The question is at which biaxial strain in the (0001) plane the density of FeNi3 (R-3m) reaches 8.91 g/cm³, within 0.02 g/cm³. I answered it with SevenNet-0 calculations in SevenNet. Only -2, -1, 0, +1 and +2 % are available as settings for the runs.

The first run is at 0 % and gives 8.79 g/cm³. So far the value is too low. The next setting follows from the fact that stretching a crystal usually lowers its density, which points to −2 %. Its result is 9.04 g/cm³.

The straight line through the two most recent points crosses the target at about −1.0 %. Running at −1 %, the nearest option, gives 8.91 g/cm³. With this result inside the tolerance, the search is complete after three runs.